This search looks for a crystal with a band gap of 2.264 eV, within 0.080 eV, among 11 crystals of space group Imm2 that contain selenium. Each candidate is calculated separately with HSE06 as implemented in VASP 6.6.1. Structural relaxation preceded the calculations and was carried out with PBEsol.

The table below gives the known mean atomic mass of every candidate.

| candidate | mean atomic mass (u) |
|---|---|
| Cd3Te2Se | 112 |
| Sc2GeTe3Se | 89 |
| Zn5TeSe3S | 72 |
| Sc2GeTe2Se2 | 82 |
| SnPb2TeSe2 | 136 |
| Zn3Te2Se | 88 |
| In2Se3 | 93 |
| MnCd2Te2Se | 102 |
| Cd2PbSe3 | 111 |
| Mg5TeSe4 | 57 |
| Hg3Te2Se | 156 |

Within crystals of space group Imm2 that contain selenium, earlier results associate a higher mean atomic mass mostly with a smaller band gap, which guides the choice. The first calculation, for SnPb2TeSe2, gives 0.317 eV. The result is too low. The next candidate therefore has a lower mean atomic mass: Zn5TeSe3S, at 72 u, which gives 2.194 eV. The result agrees with the target of 2.264 eV within the tolerance, and this crystal is therefore the one that was sought.